**Which of the crystals that contain oxygen has the target mean nearest-neighbour distance?**

We look for a crystal with a mean nearest-neighbour distance of 2.0438 Å, give or take 0.0100 Å, among 10 crystals that contain oxygen. The mean nearest-neighbour distance is computed for one candidate after another, with PET-OMAD-S in UPET. Below is the mean atomic mass for all candidates, known before the search starts.

| candidate | mean atomic mass (u) |
|---|---|
| TiO2 (P6_222) | 27 |
| Ge3Se4O2 (P1) | 63 |
| HfAl2PbO6 (P4/mmm) | 54 |
| AlCu3Rh2O6 (C2/m) | 43 |
| ZrTiO4 (Pmc2_1) | 34 |
| SnSiO4 (C2) | 35 |
| NaGaSi2O6 (C2/c) | 24 |
| KAs4BrO6 (P6/mmm) | 43 |
| SiO2 (C222_1) | 20 |
| ScInCu2O4 (C2/m) | 44 |

Earlier results for crystals that contain oxygen show that those with a higher mean atomic mass mostly have a larger mean nearest-neighbour distance, which helps choose where to look next.

1. We start with SiO2, which gives a mean nearest-neighbour distance of 1.6156 Å.
2. That is too low, so a crystal with a higher mean atomic mass is next: HfAl2PbO6, whose mean atomic mass is 54 u. It gives 1.9804 Å.
3. From a straight line through the last two results, the target lies at a mean atomic mass of about 60 u. The best match left is Ge3Se4O2, with 63 u, and it gives 2.0505 Å.

This is the crystal we were looking for, so the search stops here.